In this part we want to find the biaxial strain in the (110) plane at which the reflectance at 589 nm of CdGeP2 (I-42d) reaches 43.15 %, within 0.04 %. To answer this we ran calculations with PBEsol in GPAW 26.7.0. Only the settings 0, +0.8, +1.6 and +2.4 % were possible for the runs.

The first run, at +1.6 %, gives 43.55 %. Since this is too high and we do not yet know which way the value changes, we also ran +2.4 %, which gives 43.12 %. We stopped here, since this result is within the tolerance. In total the search took two runs.